## Selecting among crystals of space group C222 by bulk modulus

This section identifies which of 9 crystals of space group C222 reaches a bulk modulus of 172.8 GPa to within 5.0 GPa. Each candidate is calculated in turn with PBE in the unnamed plane-wave code.

Earlier calculations provide the formation energy of each candidate, listed as follows.

| candidate | formation energy (eV/atom) |
|---|---|
| TiSn3O8 | -1.914 |
| CuAuSn8 | -0.026 |
| Zr3HfO8 | -3.426 |
| W2MoSn6 | 0.409 |
| Ta2NbGe6 | -0.264 |
| Zr3GeO8 | -2.901 |
| ZnNiSn8 | -0.011 |
| WMo2Sn6 | 0.301 |
| NiAuSn8 | -0.088 |

Earlier results for crystals of space group C222 show that those with a higher formation energy mostly have a lower bulk modulus. This guides the choice of candidates.

1. We start with ZnNiSn8, which gives 49.5 GPa.
2. Since the result falls short of the target, the next candidate has a lower formation energy. This is Zr3HfO8 (-3.426 eV/atom), which gives 174.1 GPa.

With a result matching 172.8 GPa, this crystal is the one sought, identified after two runs.